Screening of films that contain selenium for a chosen ionisation energy

I wanted to find which of 14 films that contain selenium has an ionisation energy of 6.299 eV, within 0.070 eV, calculating the ionisation energy for one candidate at a time with r2SCAN in the unnamed code.

Earlier calculations provide the band gap for all candidates. I list them here.

```
candidate           crystal structure    film  band gap (eV)
Zn4CdTeSe4(11-20)                 R3m   6.1 Å           2.21
Cd5SeS4(11-20)                    R3m   8.3 Å           2.02
Zn2Cd3Se2S3(11-20)                R3m   4.0 Å           2.62
Pb2TeSe(001)                     C2/m   7.3 Å           0.49
Mg2CdSeS2(100)                 Cmc2_1   6.2 Å           3.23
Pb2SeS(110)                      P4mm  18.4 Å           1.34
ZnAl4As4Se(11-20)                 R3m   4.0 Å           2.36
BeSe(110)                 zinc blende   3.7 Å           4.03
CuBSe2(110)                     I-42d   9.3 Å           1.34
PbSe2(100)                     I4/mcm  12.8 Å           0.28
Sr5TeSe4(001)                    I4/m   9.4 Å           2.66
Cd5TeSeS3(11-20)                  R3m   8.5 Å           1.80
Cd3SeS2(100)                     Imm2  10.4 Å           1.87
CdSe(110)                 zinc blende   8.8 Å           1.79
```

Earlier results for films that contain selenium link the two properties: a larger band gap mostly means a higher ionisation energy. I pick the candidate accordingly. I started with Zn4CdTeSe4(11-20) and obtained 5.809 eV. The result is below the target. Next came Sr5TeSe4(001), with a larger band gap of 2.66 eV, which gave 4.692 eV. Against the rule of thumb, Sr5TeSe4(001) moved away from the target. Since the band gap does not decide everything, I carried on. To bring the value up, I picked BeSe(110), with a larger band gap (4.03 eV), and got 6.631 eV. To bring the value down, I picked Mg2CdSeS2(100), with a smaller band gap (3.23 eV), and got 6.322 eV. This is the crystal the search was meant to find, and no further candidates need checking.